## Searching crystals of space group Amm2 that contain carbon for a chosen Young's modulus

We look for a Young's modulus of 135.5 GPa, within 9.0 GPa, among 9 crystals of space group Amm2 that contain carbon. Each candidate is calculated separately. The method is MACE-MPA-0, the program MACE.

The formation energy of every candidate is known from earlier calculations. Here they are.

```
candidate	formation energy (eV/atom)
Ti3MoCN3	-1.238
TaCr2CN2	-0.429
CrW2As2C	0.191
TaW2CN2	-0.411
GePb4C3	1.199
Ti4V4CN7	-1.338
Ta3B2C	-0.336
Ti4Cr4CN7	-1.003
Ta2WCN2	-0.594
```

The formation energy helps us here. In earlier results for crystals of space group Amm2 that contain carbon, crystals with a higher formation energy mostly had a lower Young's modulus.

We start with Ti3MoCN3. The result is 364.4 GPa. This lies above the target. So we move to a higher formation energy. CrW2As2C has 0.191 eV/atom and gives 130.1 GPa. This crystal meets the target of 135.5 GPa. The search ends after two runs.